# Finding the biaxial strain in the (001) plane that gives InSb (zinc blende) the right mean nearest-neighbour distance

This search looks for the biaxial strain in the (001) plane that brings the mean nearest-neighbour distance of InSb (zinc blende) to 2.8230 Å, to within 0.0020 Å, using revTPSS in VASP. Runs are available at -1.5, 0, +1.5 and +3 % and at no other settings.

To begin with, a run at 0 % gives 2.8350 Å. So far the result is too high. Physics offers a guide here: stretching a crystal usually moves its atoms apart. Following that hint, the next run uses −1.5 % and yields 2.8225 Å. That is within the tolerance, so the search ends there, after two runs.